This section determines the strain along [0001] under uniaxial stress at which the uniaxial stress of ZnGeN2 (R3m) equals -2.76 GPa to within 0.50 GPa, using PBE calculations in CP2K. Only the settings -2, -1, +1 and +2 % are accessible to the calculations.

The first run, at +2 %, gives 4.94 GPa. The current value is too high. It is known that more stretching needs more tensile stress. The search therefore moves to +1 %, which yields 2.52 GPa. A linear estimate from the last two runs gives about -1.2 %. Since -1 % is the nearest available setting, it is used next, yielding -2.62 GPa. The result is within the tolerance, so the search is complete after three runs.